The question to be answered is at which pressure the Drude plasma energy of Be (hcp) reaches 5.869 eV, within 0.010 eV. It is answered by calculations with PBEsol in VASP 6.6.1. It is assumed that runs are possible at 0, 4, 8, 12 and 16 GPa and at no other settings.

First, the calculation is carried out at 16 GPa. The result is 5.912 eV.
The first run was made at the extreme setting, and the value obtained is too high. Only settings on one side remain, so 8 GPa is taken next. It gives 5.827 eV.
A straight-line estimate from the last two runs gives approximately 12.0 GPa. The nearest possible setting, 12 GPa, is taken, and a value of 5.870 eV results.
This value is accepted, as it lies within the tolerance of the target.